Screening crystals that contain aluminium for a target elastic constant C33

Aim: among 14 crystals that contain aluminium, find one with an elastic constant C33 of 214 GPa, within 10 GPa. Candidates are calculated one by one with SevenNet-l3i5 in SevenNet.

The table lists the volume per atom of each candidate, as known from earlier calculations.

| candidate | volume per atom (Å³) |
|---|---|
| Zn4AlInO7 (P6_3/mmc) | 12.021 |
| AlGa3In2Sb6 (P3m1) | 32.221 |
| GaAlN2 (P3m1) | 11.166 |
| Al2PtRh (P4/mmm) | 14.175 |
| ScAlIn2O6 (R-3) | 11.572 |
| NbAlRu2 (P4/mmm) | 14.776 |
| Gd2TiAlO6 (P4/mmm) | 11.176 |
| Zr10AlCd6Sn (P-31m) | 21.978 |
| Sc2TiAlO6 (P4/mmm) | 10.574 |
| Al3GaAg4O8 (R-3m) | 11.682 |
| TiNbAl2Ru4 (R-3m) | 14.568 |
| VAlSi2S2 (P4mm) | 14.628 |
| Lu2AlGaO6 (R3) | 11.389 |
| AlGa6Sb7 (R3) | 29.555 |

For crystals that contain aluminium, earlier results suggest that the elastic constant C33 is mostly lower where the volume per atom is larger, so the choice follows the volume per atom.

First candidate: AlGa6Sb7, with an elastic constant C33 of 55 GPa. The result is too low. Next comes Zr10AlCd6Sn, whose volume per atom is smaller (21.978 Å³). It gives 161 GPa. To go up, the next choice is VAlSi2S2, whose volume per atom of 14.628 Å³ is smaller. It gives 144 GPa. VAlSi2S2 breaks the rule of thumb and moves away from the target. Since volume per atom is not all that counts, the search goes on. Since the result falls short of the target, the next candidate is chosen with a smaller volume per atom. This is Sc2TiAlO6, with a volume per atom of 10.574 Å³, and its calculation yields 343 GPa. Linear estimate: a volume per atom of about 13.202 Å³. Nearest remaining candidate Al2PtRh (14.175 Å³), result 214 GPa. This crystal fits the target, so the search stops here.